Among 8 crystals of space group P4mm that contain phosphorus, I wanted to find one with a Young's modulus of 27.26 GPa, allowing 6.00 GPa. Rather than calculating all of them, I computed the Young's modulus with PET-OMAD-S in UPET for one candidate after another. For each candidate I already have the formation energy from previous calculations, which the following table lists.

```
candidate	formation energy (eV/atom)
YMg2PC	-0.47
Hf2Si2PI	-0.70
Hf2Si2PBr	-0.83
Ga2InAsP2	-0.03
NaTi2PC	-0.42
Li2PbAsP	-0.09
Hf2Si2PCl	-0.93
Ca2LaPC	-0.43
```

My choice is guided by earlier results for crystals of space group P4mm that contain phosphorus, in which those with a higher formation energy mostly show a lower Young's modulus.

The search starts with YMg2PC. Its Young's modulus is 125.13 GPa.

This is too high, so I turned to a crystal with a higher formation energy: Li2PbAsP, whose formation energy is -0.09 eV/atom. It gives 27.58 GPa.

I stop here, since this crystal meets the target of 27.26 GPa.